## Tuning the density of SnS2 (Fd-3m) by share of S replaced by O

At which share of S replaced by O does SnS2 (Fd-3m) reach a density of 4.8 g/cm³, within 0.1 g/cm³? We answer this with MACE-MPA-0 calculations in MACE. We can run at 0, 12.5, 50, 75 and 100 % only.

At 75 %, the first result is 5.1 g/cm³. Too high so far. To find the right direction, a second run at 12.5 % is made, giving 4.3 g/cm³.

A straight line through the last two runs reaches the target at about 52 %. The nearest available setting is 50 %, which gives 4.8 g/cm³. The target of 4.8 g/cm³ is thus met within the tolerance after three runs.

Below is every run from this study, in chronological order.

<table>
<tr><th>share replaced (%)</th><th>density (g/cm³)</th></tr>
<tr><td>75</td><td>5.1</td></tr>
<tr><td>12.5</td><td>4.3</td></tr>
<tr><td>50</td><td>4.8</td></tr>
</table>